Search among crystals of three elements for a given maximum zone-centre phonon frequency without LO shift

Question: which of 9 crystals of three elements has a maximum zone-centre phonon frequency without LO shift of 295.8 cm⁻¹, within 30.0 cm⁻¹? The maximum zone-centre phonon frequency without LO shift is calculated with PET-OMAD-S in UPET, one candidate at a time. Values of the mean nearest-neighbour distance from earlier calculations are given for each candidate in the table below.

| candidate | structure | mean nearest-neighbour distance (Å) |
|---|---|---|
| MgPbS2 | I4/mcm | 2.636 |
| VAlO4 | I4_1/a | 1.744 |
| Hf3Ge5Sn2 | R3m | 2.620 |
| ScAl2N3 | P3m1 | 1.924 |
| Mg2CdS3 | I-4m2 | 2.459 |
| Zr3Ta2C5 | R-3m | 2.263 |
| TiSi5N8 | F-43m | 1.850 |
| ScInN2 | C2 | 2.241 |
| NaPN2 | I-42d | 1.836 |

In earlier results for crystals of three elements, mean nearest-neighbour distance and maximum zone-centre phonon frequency without LO shift mostly move in opposite directions, with a larger mean nearest-neighbour distance corresponding to a lower maximum zone-centre phonon frequency without LO shift. Candidates are chosen accordingly.

First, TiSi5N8 is calculated, giving 984.1 cm⁻¹.

Above target, so the next choice is Hf3Ge5Sn2, with a larger mean nearest-neighbour distance of 2.620 Å. It yields 225.2 cm⁻¹.

This is too low, so a crystal with a smaller mean nearest-neighbour distance is next: Mg2CdS3, with a mean nearest-neighbour distance of 2.459 Å. It gives 363.4 cm⁻¹.

The closest result was that of Mg2CdS3, 363.4 cm⁻¹. By the computed values and the search rule, the wanted mean nearest-neighbour distance lies between 2.459 Å and 2.620 Å. The list of untried candidates contains none in this range, and the search ends here without a match.